At what biaxial strain in the (10-10) plane does the in-plane stress of Si4GeSnC4 (P3m1) reach 3.990 GPa within 0.700 GPa? Runs with r2SCAN in VASP 6.6.1 settle this. Calculations are available only at -2, -1, +1 and +2 %, so the answer must be chosen from these settings.

The first run, at -2 %, gives -7.738 GPa. Because more stretching needs more tensile stress, a value that is too low calls for a move to +1 %. That setting gives 3.554 GPa. With this result inside the tolerance, the search stops.